To find which of 13 crystals of space group P3m1 that contain sulfur has a minimum direct gap of 0.645 eV, within 0.040 eV, we run PBE calculations in VASP on one candidate at a time. Each candidate's mean atomic mass is already available:

| candidate | mean atomic mass (u) |
|---|---|
| MgZn3S4 | 44 |
| CdPb2SeS2 | 112 |
| Zn5CdSe3S3 | 64 |
| CaZn2HgS4 | 62 |
| SnPb2Se2S | 121 |
| Cd8SeS7 | 75 |
| Cd2HgS3 | 87 |
| Zn5BeTeS5 | 52 |
| Zn2Cd2SeS3 | 66 |
| Pb3TeSeS | 143 |
| Zn2CdS3 | 57 |
| CsLiS2 | 51 |
| Mg3ZnHg2S6 | 61 |

Earlier results for crystals of space group P3m1 that contain sulfur show that those with a higher mean atomic mass mostly have a smaller minimum direct gap. We use this to guide the choice. We start with CaZn2HgS4. Its minimum direct gap comes out as 0.986 eV. Since the value is too high, the next candidate has a higher mean atomic mass: Cd2HgS3 with 87 u, giving 0.354 eV. A linear estimate from the last two results points to a mean atomic mass near 75 u. The closest remaining candidate is Cd8SeS7, at 75 u, which gives 0.668 eV. So this is the crystal we wanted, found after three runs.